Using PBE in VASP, I looked for the biaxial strain in the (001) plane at which the band gap of GaInAsP (Pmn2_1) equals 0.213 eV to within 0.020 eV. Only the following settings could be computed: -2, -1, 0 and +1 %.

My first run, at 0 %, gives 0.275 eV. The value is above the target. With only one point I cannot yet tell the direction, so my second run is at -1 %, giving 0.307 eV.

That made things worse, so the next run is at +1 %, on the opposite side. It gives 0.158 eV. Here the search comes up empty. The results for 0 % and +1 %, two neighbouring settings, lie on either side of the target of 0.213 eV, but both fall outside the tolerance. +1 % is the closer, giving 0.158 eV, and a straight line between the two reaches the target near +0.5 %.